Using VASP with PBE, I searched for the strain along [100] under uniaxial stress at which the uniaxial stress of Al6Cu2Rh (C2/m) comes to 1.27 GPa, within 0.30 GPa. Calculations were possible at -2, -1, +1 and +2 %, and at no other settings.

The first calculation, at +2 %, gives 2.77 GPa. More stretching needs more tensile stress. Given that the value is too high, −1 % is the sensible next setting, and it gives −1.30 GPa. Drawing a straight line through the last two results puts the target near +0.9 %. I ran the nearest setting, +1 %, and got 1.39 GPa. That meets the target of 1.27 GPa: +1 % gives 1.39 GPa, after three runs in total.